The question is which of 15 crystals that contain aluminium reaches a band gap of 3.133 eV within 0.200 eV. Each candidate gets its own PBE calculation in Quantum ESPRESSO 7.5. Earlier calculations give the following volume per atom for the candidates:

```
candidate     structure  volume per atom (Å³)
TiAl             P4/mmm                16.210
TiAlCoNi           P4mm                12.776
LaSc2AlO6          P3m1                12.036
LuAlO3           I4/mcm                 9.899
Al3Cu            I4/mmm                15.169
Sc2AlN3          I4/mmm                10.637
Al2Ga6P7N            Pm                19.522
AlGa2InAs2N2       P3m1                18.391
AlAgRhRu          F-43m                14.804
TiAlPtW            P4mm                15.527
MgTiAlInN4         P3m1                12.340
ScAl2In2N5          R3m                13.542
Al3Ag              Cmmm                16.834
Al5InN6            C2/m                 9.288
ScAlN2O8             C2                11.066
```

The choice is guided by earlier results for crystals that contain aluminium, where a larger volume per atom has mostly come with a smaller band gap.

The first candidate is ScAlN2O8, and its band gap comes out as 3.928 eV. The result is too high. Next is TiAlCoNi, whose volume per atom is larger at 12.776 Å³, and it gives 0.000 eV. Drawing a straight line through the two most recent results, the target corresponds to a volume per atom of roughly 11.412 Å³. Of the candidates left, LaSc2AlO6 (12.036 Å³) is nearest, and its result is 3.052 eV. LaSc2AlO6 meets the target with 3.052 eV, after three runs.